This section searches 8 crystals of space group R-3m for an effective hole mass of 1.05 mₑ, with a tolerance of 0.04 mₑ. Each candidate is calculated in turn with PBEsol using SIESTA. Before these calculations, all structures were relaxed with r2SCAN.

The table below lists the minimum direct gap of every candidate, taken from earlier calculations.

| candidate | minimum direct gap (eV) |
|---|---|
| HfSnO4 | 2.7 |
| Y4InN5 | 1.1 |
| Sc4InN5 | 1.3 |
| Mg3Zn2O5 | 2.9 |
| TaAgN2 | 1.2 |
| Ba2HgB2O6 | 1.8 |
| HgPb3Se4 | 0.5 |
| Mg6ZnO7 | 3.6 |

Among crystals of space group R-3m, a larger minimum direct gap mostly goes with a larger effective hole mass, according to earlier results. The search makes use of this.

The calculation for Mg3Zn2O5, taken first, yields 1.10 mₑ. To bring the value down, the next candidate is HfSnO4, with a smaller minimum direct gap of 2.7 eV. Its result is 1.08 mₑ. With this result the search for a crystal matching 1.05 mₑ is complete.